### Solution: a crystal among crystals of the CsCl type with a set density

Problem: find a crystal among 8 crystals of the CsCl type with a density of 8.8 g/cm³, within 0.2 g/cm³. Method: calculate the density with PBE in the unnamed code, candidate by candidate.

We already know the mean atomic mass of each candidate. The values are these:

```
candidate	mean atomic mass (u)
GaCo	64.3
SrCr	69.8
ScW	114.4
MoP	63.5
BeAs	42.0
EuBi	180.5
TiCo	53.4
NaF	21.0
```

The choice is guided by earlier results for crystals of the CsCl type, in which a higher mean atomic mass mostly comes with a higher density. First, SrCr is calculated. The result is 3.5 g/cm³. Since the value is too low, we choose EuBi, whose mean atomic mass is higher, at 180.5 u. Its result is 8.7 g/cm³. This is the crystal we were looking for, so the search ends here.